Search of crystals that contain silver for a given formation energy

MACE-MPA-0 calculations in MACE, one candidate at a time, seek a formation energy of -2.4475 eV/atom (within 0.0300 eV/atom) among 14 crystals that contain silver.

The table lists the mean nearest-neighbour distance of each candidate, as obtained in earlier calculations.

| candidate | mean nearest-neighbour distance (Å) |
|---|---|
| TaAgRu2 (Heusler) | 2.73 |
| GaInAgPt (F-43m) | 2.88 |
| AgTeSe2 (I4/mmm) | 2.85 |
| ZnAg2SiSe4 (I-4) | 2.43 |
| Sc4Cu3AgO8 (R-3m) | 1.95 |
| GaInAg2S4 (I-4) | 2.41 |
| Ag6PbO5 (I4mm) | 2.24 |
| TiAg3 (P4/mmm) | 2.91 |
| In2Ag2TeSe3 (C2) | 2.68 |
| CuAg2AsS4 (Aem2) | 2.32 |
| La2Al4Ag3Pd3 (Amm2) | 2.74 |
| Li4ZnAg2Sn (R3m) | 2.75 |
| AgMo (WC type) | 2.78 |
| MgInAgSe3 (Cm) | 2.60 |

In earlier results for crystals that contain silver, the formation energy is mostly higher where the mean nearest-neighbour distance is larger. Candidates are chosen accordingly.

First candidate: ZnAg2SiSe4, giving -0.3984 eV/atom. Too high. Next is Sc4Cu3AgO8, whose mean nearest-neighbour distance is smaller at 1.95 Å, giving -2.4673 eV/atom. This crystal meets the target -2.4475 eV/atom within the tolerance and ends the search after two runs.